At which biaxial strain in the (001) plane does the maximum atomic spin moment of ZrHf2V (Imm2) reach 1.636 μB, within 0.020 μB? This is answered with PBE calculations in VASP 6.6.1. Runs are available only at -1, -0.5, 0, +0.5 and +1 %.

The first run, at 0 %, gives 1.445 μB. The result falls short of the target, but one point does not fix the direction. Second run at -1 %: 1.311 μB. From a straight line through the two latest results, the target is expected near +1.43 %. At +1 %, the nearest setting available, the result is 1.645 μB. The target is 1.636 μB, and this result is within tolerance. The search ends after three runs.